**Which biaxial strain in the (0001) plane gives ZnAl3GaCdO8 (R3m) the wanted mean nearest-neighbour distance**

We look for the biaxial strain in the (0001) plane that brings the mean nearest-neighbour distance of ZnAl3GaCdO8 (R3m) to 1.9282 Å (tolerance 0.0010 Å), calculating with r2SCAN in the unnamed plane-wave code. Only the settings -1.5, -0.75, 0, +0.75 and +1.5 % are available for runs.

A first run at -0.75 % yields 1.9347 Å. The value so far is too high. Since stretching a crystal usually moves its atoms apart, the next setting is -1.5 %, which gives 1.9287 Å. The result lies within the tolerance, and the search ends after two runs.